We look among 11 crystals of space group Pm for one whose longitudinal speed of sound is 9.410 km/s, to within 0.080 km/s. Each candidate is calculated separately with PET-OMat-S in UPET 0.3.1.

The mean atomic mass is known for all candidates. Here it is:

```
candidate      mean atomic mass (u)
Ta5Nb2WC6                     96.18
Ti3CrCN3                      31.20
NiCu2Ag2PdSn2                 93.17
Ni3Ag3Mo2                     86.45
Zr3VRuMoSi3                   67.32
Co2Pt2Si3Ge                   83.11
CoPt2RuSi4                    82.81
Pd4Ir4Si7Ge                   91.49
Ti2Al2Cu3Ag                   56.03
Ti2V2Si3Sn                    50.07
Al4Ga2Sb3AsP2                 62.46
```

Earlier results for crystals of space group Pm show that those with a higher mean atomic mass mostly have a lower longitudinal speed of sound. That guides the choice here. Starting with CoPt2RuSi4, we get a longitudinal speed of sound of 5.535 km/s. The value falls short. A lower mean atomic mass should help, so Ti3CrCN3, at 31.20 u. It gives 9.388 km/s. That fits, so the search stops with this crystal after two runs.